Calculations with vdW-DF-cx in SIESTA 5.4.2 are used to find which of 9 crystals that contain nitrogen reaches a band gap of 4.862 eV, within 0.080 eV. We go through the candidates one by one. Before these calculations, each structure had been relaxed with PBE. Each candidate comes with a known mean atomic mass, as listed here.

| candidate | structure | mean atomic mass (u) |
|---|---|---|
| Sc2AlGaB2N6 | Cm | 24 |
| ZrHfN | Cmmm | 95 |
| AlIn5N6 | P31m | 57 |
| Nb2WCN2 | Cm | 68 |
| HfWMo2N4 | P2/m | 76 |
| HfCrCN | R3m | 64 |
| Al2In2BN5 | R3m | 36 |
| Si2N2O | Cmc2_1 | 20 |
| Y2ZrS2N2 | P-6m2 | 52 |

Among crystals that contain nitrogen, a higher mean atomic mass has mostly gone with a smaller band gap in earlier results. This helps us decide which candidate to try.

1. We start the search with HfCrCN and obtain 0.000 eV.
2. That is too low, so next we pick a crystal with a lower mean atomic mass: Si2N2O, at 20 u. It gives 4.908 eV.

That is close enough to 4.862 eV, and the search ends with this crystal.